For AlGa2BN4 (P-42m), the task is to tune the biaxial strain in the (001) plane until the bulk modulus is 212.97 GPa to within 1.00 GPa. The calculations were done with PBEsol in Quantum ESPRESSO. Keep in mind that runs are only possible at 0, +0.75, +1.5 and +2.25 %, so the answer has to be one of those settings.

At +2.25 %, the first calculation comes out at 206.27 GPa. Since the first run used an extreme setting and its value was too low, the search can only move one way from there. The next run, with +1.5 %, gave 212.65 GPa. That's within the tolerance, so the search is done.